Which of 12 crystals of two elements has a band gap of 2.0 eV, within 0.1 eV? We calculate the band gap one candidate at a time with B3PW91 in PySCF. The geometries were taken from an earlier relaxation with rev-vdW-DF2. The table below gives the known mean atomic mass of every candidate.

| candidate | mean atomic mass (u) |
|---|---|
| MoTe2 (P6_3/mmc) | 117.0 |
| WS2 (P6_3/mmc) | 82.7 |
| WSe2 (P6_3/mmc) | 113.9 |
| BAs (P6_3/mmc) | 42.9 |
| SnS (Pnma) | 75.4 |
| WTe2 (P6_3/mmc) | 146.3 |
| BN (P-6m2) | 12.4 |
| BN (P6_3/mmc) | 12.4 |
| GeSe (Pnma) | 75.8 |
| GaN (P-6m2) | 41.9 |
| SnSe (Pnma) | 98.8 |
| AlN (P-6m2) | 20.5 |

Earlier results for crystals of two elements show that those with a higher mean atomic mass mostly have a smaller band gap. We use this to guide the choice.

1. Candidate one: MoTe2. Result: 1.6 eV.
2. Because the result is too low, WSe2 is calculated next. Its mean atomic mass of 113.9 u is lower, and it yields 1.9 eV.

That matches the target within the tolerance. This crystal is the one we were looking for.